### Finding the biaxial strain in the (001) plane that sets the mean nearest-neighbour distance of RbZn4As3 (P4/mmm)

We look for the biaxial strain in the (001) plane at which RbZn4As3 (P4/mmm) has a mean nearest-neighbour distance of 2.653 Å. A deviation of up to 0.001 Å is accepted. Each run is a PBEsol calculation with VASP. Only the settings -0.5, 0, +0.5 and +1 % are available for runs.

We start at +0.5 %. The result is 2.649 Å. So far the result is too low. From physics, stretching a crystal usually moves its atoms apart. The next setting is chosen on the side this points to. +1 % gives 2.653 Å. This matches 2.653 Å within the tolerance. No further runs are needed.